We searched for the pressure at which SnSe2 (CdI2 type) had a density of 6.46 g/cm³, allowing a deviation of 0.05 g/cm³. All runs used PBE+D3(BJ) in VASP. We could only run calculations at 0, 2, 4, 6 and 8 GPa, so we limited the search to these settings.

We began with a run at 0 GPa, which gave 5.98 g/cm³. At this point the value was too low. We knew that pressure raises the density, so we chose 2 GPa as the next setting, on the side that this pointed to. It gave 6.31 g/cm³. The value moved toward the target but did not reach it. We went further to 4 GPa, which gave 6.55 g/cm³. The search ended without a setting that worked. The target of 6.46 g/cm³ lay between the results for 2 GPa and 4 GPa, which were neighbours among the available settings, but neither result was within the tolerance. The closer one was 4 GPa, with 6.55 g/cm³. A straight line between the two results reached the target at about 3.3 GPa.